**Longitudinal speed of sound of crystals that contain iron: search for a set value**

Question: which of the 13 crystals that contain iron has a longitudinal speed of sound of 5.089 km/s, within 0.060 km/s? The longitudinal speed of sound is calculated with EAM in LAMMPS, one candidate at a time.

The table gives the known mean atomic mass of each candidate.

```
candidate   structure  mean atomic mass (u)
FeCo2Pd2          R3m                  77.3
Fe2PdPt          C2/m                 103.3
Fe2Co5Pd3        P3m1                  72.6
Fe3Ni2Pt         Cmmm                  80.0
Fe2CoPd3         Amm2                  81.6
FePd3      Cu3Au type                  93.8
Fe3Co2Pd5        C2/m                  81.8
FeNiPt2          P3m1                 126.2
FeCoPt2         I-4m2                 126.2
Fe4Ni            R-3m                  56.4
Fe3CoNiPt        P3m1                  80.0
Fe7Ni3Pt4          Pm                  96.2
Fe7W            Im-3m                  71.8
```

Trend for crystals that contain iron from earlier results: higher mean atomic mass, mostly lower longitudinal speed of sound. The candidates are chosen accordingly.

For FePd3, the first candidate, the longitudinal speed of sound is 4.977 km/s. Below the target, so the choice moves to a lower mean atomic mass. Fe3Co2Pd5 (81.8 u) gives 5.050 km/s. The result matches the target 5.089 km/s, so this is the crystal looked for. The search stops after two runs.